**Finding a crystal with a chosen mean nearest-neighbour distance among crystals that contain germanium**

Which of 12 crystals that contain germanium had a mean nearest-neighbour distance of 2.4222 Å, within 0.0500 Å? To find out, we calculated the mean nearest-neighbour distance of one candidate at a time, using PBEsol in VASP. The table below lists the mean atomic mass of each candidate, which was already known before the search.

```
candidate     structure  mean atomic mass (u)
CsRbGe2Cl6           Pm                  57.6
Cs2GeI5Br          I4mm                 117.0
Zr2TiGeO8          C222                  35.9
Ge2SeS3              C2                  53.4
MgGe2SnN4            Cm                  43.0
GeSiC2             Pmm2                  31.2
Si5GeSn2             Cm                  56.3
NbGe3O8           P-4m2                  36.6
Ru2Si3Ge          Pn-3m                  59.8
Cs4GePb3Br12      Im-3m                 109.2
HfTaSi3Ge            Cm                  86.1
SiGe3O8            P3m1                  31.2
```

From earlier results we knew that, for crystals that contain germanium, the mean nearest-neighbour distance mostly rose with the mean atomic mass. So when we needed a larger mean nearest-neighbour distance, we looked at candidates with a higher mean atomic mass.

As the first candidate we took Cs2GeI5Br. The result was 2.9693 Å.

The result was above the target. We therefore picked HfTaSi3Ge, with a lower mean atomic mass of 86.1 u, and got 2.5533 Å.

This was too high, so next we chose a crystal with a lower mean atomic mass: Ru2Si3Ge, whose mean atomic mass is 59.8 u. It gave 2.4643 Å.

This crystal met the target of 2.4222 Å within the tolerance, so we stopped.